We sought the share of S replaced by Se at which the mean nearest-neighbour distance of MoS2 (R3m) reaches 2.48 Å within 0.01 Å, using LDA calculations in SIESTA. Calculations are available only at the following settings: 0, 25, 50, 87.5 and 100 %.

The first run, at 50 %, gives 2.43 Å. The result is too low. Because one run does not reveal the trend, a further calculation at 0 % was carried out, giving 2.39 Å. Since the last step increased the deviation, we turned to the other side, at 87.5 %, which gives 2.48 Å. The result is within the tolerance, so no further runs were required.

For reference, all calculations are collected below in the sequence in which they were carried out.

```
share replaced (%)  mean nearest-neighbour distance (Å)
50                                                 2.43
0                                                  2.39
87.5                                               2.48
```